We wish to know the biaxial strain in the (100) plane at which the volume per atom of KVCu2Se4 (Ama2) comes to 25.528 Å³, give or take 0.070 Å³. Calculations with MACE-MPA-0, carried out in MACE 0.3.16, will settle the question. The settings at which a run can be made are -3, -2, -1 and 0 %, and none besides.

At -3 % the calculation gives 25.066 Å³. It is known that stretching a crystal usually gives it more volume. With the present result too low, that points us towards -2 %, and the calculation there gives 25.387 Å³. The last step went the right way but not far enough, so we go further, to -1 %. This gives 25.713 Å³. The search therefore ends without a setting that satisfies the tolerance. Settings -2 % and -1 % are neighbours and their results bracket 25.528 Å³, yet both miss it by too much. The best we can offer is -2 %, with 25.387 Å³, and a linear estimate puts the target at about -1.6 %.